For MgCd2S3 (P3m1), we vary the biaxial strain in the (0001) plane and calculate the minimum direct gap with PBEsol in VASP 6.6.1 until it meets 1.30 eV, within 0.01 eV. We can run calculations only at 0, +1.2, +2.4 and +3.6 %.

We start at 0 % and obtain 1.50 eV. The first run uses a setting at the end of the available range and gives a value that is too high. Only settings on one side remain, so the next run uses +2.4 %, which gives 1.41 eV.

We keep the direction and extend the step to +3.6 %. The result is 1.30 eV. The target of 1.30 eV is met within the tolerance, so no further run is needed.